### Choice of share of Cs replaced by K for a set band gap of Cs2PtC2 (P-3m1)

The question is at which share of Cs replaced by K the band gap of Cs2PtC2 (P-3m1) reaches 1.297 eV, within 0.010 eV. Calculations with r2SCAN in the unnamed code answer it. The crystal structures had been relaxed beforehand with PBE. Only the settings 0, 25, 50, 75 and 100 % are available for runs.

The search starts at 0 %. The value there is 1.389 eV. The opening run used the extreme setting at one end. Its value lay above the target. The remaining candidates all lie on one side of it. Of these, 50 % comes next. It yields 1.292 eV. The tolerance is met. The search is complete after two runs.